The search covers 14 crystals of space group P2. The goal is a band gap of 2.834 eV, within 0.100 eV. One by one, candidates get a PBEsol calculation in VASP 6.6.1. The mean nearest-neighbour distance of every candidate is already known from earlier calculations. Here they are.

```
candidate      mean nearest-neighbour distance (Å)
ZnCd5SeS5                                     2.45
ZrSn3O8                                       2.04
TiGe3O8                                       1.87
ZrTaWSi6                                      2.56
AlInAg2W4O16                                  1.89
HfTiV2O8                                      1.92
SiGe2SnO8                                     1.85
In8As5P3                                      2.58
Ca2AgAu3Si2S8                                 2.28
Zr2TiTaSi8                                    2.56
TaNbIn2O8                                     1.96
SiGeO4                                        1.66
Si2GeSnO8                                     1.80
InCu3O2                                       1.91
```

Earlier results for crystals of space group P2 show a pattern. Those with a larger mean nearest-neighbour distance mostly have a smaller band gap. This guides the choice of the next candidate.

ZrTaWSi6 comes first. It gives 0.000 eV. Too low. HfTiV2O8 has a smaller mean nearest-neighbour distance, namely 1.92 Å, so it comes next. It gives 0.000 eV. The result is below the target. We turn to a crystal with a smaller mean nearest-neighbour distance: SiGeO4, at 1.66 Å. Its result is 4.257 eV. A linear estimate points to a mean nearest-neighbour distance near 1.75 Å. The nearest remaining candidate is Si2GeSnO8, with 1.80 Å. Its result is 2.837 eV. This is the crystal the search was looking for.